Tuning the volume per atom of AlIn2As3 (Pm) through the strain along [100] under uniaxial stress

We look for the strain along [100] under uniaxial stress that brings the volume per atom of AlIn2As3 (Pm) to 26.00 Å³ (tolerance 0.03 Å³), calculating with PBEsol in VASP 6.6.1. Calculations can be done at -2.4, -1.2, 0, +1.2 and +2.4 % and at no other setting.

Run one is at 0 % and yields 26.29 Å³. So far the result is too high. We know that stretching a crystal usually gives it more volume. That points to −1.2 %, which gives 26.15 Å³.

The linear estimate from the last two runs is about −2.5 %. The closest available setting is −2.4 %, and it gives 26.00 Å³. That is within the tolerance, so the search stops here.